# Finding the strain along [111] under uniaxial stress at which ZrW2 (cubic Laves) reaches a given volume per atom

Runs with PBEsol in GPAW were made to find the strain along [111] under uniaxial stress at which ZrW2 (cubic Laves) had a volume per atom of 18.18 Å³, within 0.02 Å³. Calculations could be carried out only at -1.2, 0, +1.2 and +2.4 %.

At 0 %, the first run gave 18.12 Å³.

The current value was too low, and stretching a crystal usually gives it more volume. Accordingly, +1.2 % was chosen as the next setting. Its run gave 18.21 Å³.

The target of 18.18 Å³ fell between the results of 0 % and +1.2 %, two neighbouring settings, and neither result was within the tolerance. The search therefore ended without a match. Of the two, +1.2 % came closest, with 18.21 Å³. Interpolating linearly between the two results gave an estimate of about +0.8 % for the target.